### Target substitution energy among bismuth-doped crystals

Target: substitution energy of 2.0 eV (tolerance 0.1 eV). Candidates: 15 bismuth-doped crystals. Method: PET-OMat-S, UPET, one candidate per run. Values of the distance to the site's neighbours, known from earlier calculations, are:

\begin{tabular}{lrrr}
\hline
candidate & crystal structure & defect & mean distance to neighbours (Å) \\
\hline
AlGa2As3 & P3m1 & Bi-doped, cell of 24 atoms & 2.6746 \\
ZrHfGe2O8 & I-4 & Bi-doped, cell of 24 atoms & 2.1409 \\
TiSiC2 & P3m1 & Bi-doped, cell of 48 atoms & 2.2596 \\
In2Pt & antifluorite & Bi-doped, cell of 24 atoms & 2.8593 \\
Si2GeC & P-4m2 & Bi-doped, cell of 32 atoms & 2.7421 \\
MgZn4Se4S & R3m & Bi-doped, cell of 30 atoms & 2.8014 \\
Pd2Si & antifluorite & Bi-doped, cell of 24 atoms & 2.7429 \\
Ta2Nb3C5 & R-3m & Bi-doped, cell of 40 atoms & 2.3889 \\
NiSi & P2\_13 & Bi-doped, cell of 32 atoms & 2.8065 \\
Ti3SnS8 & – & Bi-doped, sheet, cell of 36 atoms & 2.7324 \\
SiGeSn2 & R3m & Bi-doped, cell of 28 atoms & 2.7824 \\
Hg4TeSe3 & P3m1 & Bi-doped, cell of 32 atoms & 2.9860 \\
Si3Ge4Sn & P3m1 & Bi-doped, cell of 32 atoms & 2.7086 \\
GeSnO4 & Cmmm & Bi-doped, cell of 24 atoms & 2.1989 \\
SrSnB2O6 & R-3 & Bi-doped, cell of 40 atoms & 2.2756 \\
\hline
\end{tabular}

For bismuth-doped crystals, earlier results indicate that the substitution energy is mostly lower where the distance to the site's neighbours is larger. Candidates are selected accordingly.

1. For Bi-doped Hg4TeSe3, the first candidate, the calculation gives 0.3 eV.
2. Since the value is below the target, Bi-doped Ti3SnS8 is chosen for its smaller distance to the site's neighbours (2.7324 Å). Result: 3.7 eV.
3. Linear estimate from the last two results: distance to the site's neighbours ≈ 2.8592 Å. Nearest remaining candidate: Bi-doped In2Pt (2.8593 Å), result 0.6 eV.
4. Fitting a straight line to the last two points gives a distance to the site's neighbours of about 2.8020 Å. Bi-doped MgZn4Se4S, at 2.8014 Å, is the nearest match left. It yields 2.1 eV.

This crystal fits the search, which ends after four runs.